## Adjustment of biaxial strain in the (0001) plane to reach a target strain normal to the plane in Cu3TeS3Cl (R3m)

To establish the biaxial strain in the (0001) plane that gives Cu3TeS3Cl (R3m) a strain normal to the plane of -1.1 %, within 0.1 %, a series of PBE calculations is run in VASP. Calculations are available only at -1.6, -0.8, +0.8 and +1.6 %.

Starting at -1.6 %, the calculation gives 1.2 %. So far the result is too high. It is known that a crystal that is stretched in a plane usually gets thinner across it. The search therefore moves to +0.8 %, and the result there is -0.6 %. A linear estimate from the last two runs places the target at about +1.47 %. The run is made at +1.6 %, the nearest available setting, and gives -1.1 %. This satisfies the tolerance. The search therefore ends, having required three runs in total.